Task: find the biaxial strain in the (001) plane at which the minimum direct gap of BaAg2Se2 (I4/mmm) reaches 1.68 eV, within 0.03 eV. Calculations with HSE06@PBE in GPAW. Before the runs, all structures had been relaxed with PBE. Runs are available only at -2, -1, 0, +1 and +2 %.

The first calculation, at 0 %, gives 1.41 eV. Too low. One run does not show the direction, so a second run at -1 %: 1.56 eV. From a linear fit to the last two runs, target near -1.8 %. Closest setting -2 % gives 1.70 eV. This is within the tolerance around the target of 1.68 eV, so the search ends here after three runs.